The aim is to find, among 10 crystals that contain indium, one with an elastic constant C11 of 71.9 GPa, within 2.0 GPa. Candidates are calculated one at a time with SG4 in VASP. From earlier calculations, the volume per atom is known for every candidate:

```
candidate,volume per atom (Å³)
InO (I4/mmm),18.2
Ga2In5N7 (R3m),14.3
In4GeSb2Te (I-42m),33.4
InAs (zinc blende),28.1
InSb (zinc blende),34.6
InCdAsTe (R3m),31.0
Ga2In5As7 (R3m),26.6
Ga3InSb4 (P-43m),29.9
Ga2In5Sb7 (R3m),32.8
InCu2BSe4 (I-4),20.1
```

The choice is guided by earlier results for crystals that contain indium: those with a larger volume per atom mostly have a lower elastic constant C11.

1. Starting with InAs, the elastic constant C11 comes out as 78.3 GPa.
2. Too high. Next comes Ga3InSb4, whose volume per atom is larger at 29.9 Å³, and it gives 72.9 GPa.

Here the result falls within the tolerance, identifying this crystal as the one looked for.